Our aim was to tune the strain along [0001] under uniaxial stress until the minimum optical phonon frequency of BeO (wurtzite) came within 0.8 cm⁻¹ of 331.9 cm⁻¹. All runs were done in VASP 6.6.1 with PBEsol. The calculations could be done at -3, -1.5, 0, +1.5 and +3 % only.

At 0 %, the result is 323.7 cm⁻¹. This is lower than we want, and we need a second point to see which way to go. At +1.5 % we get 319.5 cm⁻¹.

From a straight line through the last two runs we expect the target at about -2.9 %. The nearest setting is -3 %, giving 332.2 cm⁻¹. This meets the target of 331.9 cm⁻¹ within the tolerance, which ends the search.